This section describes a search among 12 crystals of space group Imm2 for a minimum direct gap of 5.4 eV, within a tolerance of 0.2 eV. Each candidate was calculated in turn with HSE06 as implemented in VASP 6.6.1. The crystal structures used here had been relaxed beforehand with PBE. For all candidates, the mean atomic mass is already known. The values are given in the following table.

\begin{tabular}{lr}
\hline
candidate & mean atomic mass (u) \\
\hline
TaNbN2 & 75.47 \\
Si5Ge & 35.51 \\
AlIn4AsP4 & 68.51 \\
AlGaInP3 & 50.74 \\
MgPb2SeS2 & 96.97 \\
AlGaInN3 & 42.26 \\
BaSrTi2O6 & 41.67 \\
AlGaInAs3 & 72.72 \\
SnPb4Te4Se & 153.69 \\
ScAlGaN3 & 30.61 \\
LaAl2BiO6 & 49.78 \\
LaYAl2O6 & 37.78 \\
\hline
\end{tabular}

In earlier results for crystals of space group Imm2, the mean atomic mass and the minimum direct gap mostly move in opposite directions, so that a higher mean atomic mass goes with a smaller minimum direct gap. We use this to pick candidates.

We started with LaYAl2O6, which gives 5.8 eV. This is above the target, so we turned to AlGaInN3, whose mean atomic mass of 42.26 u is higher. Its result is 2.3 eV. The value lies below the target. A crystal with a lower mean atomic mass is therefore next: BaSrTi2O6, whose mean atomic mass is 41.67 u. It gives 3.6 eV. We ended the search at this point. Both the values obtained so far and the rule used to pick candidates indicate that the wanted crystal should have a mean atomic mass between 37.78 u and 41.67 u. No candidate left untried lies in this window. The nearest value came from LaYAl2O6 (5.8 eV).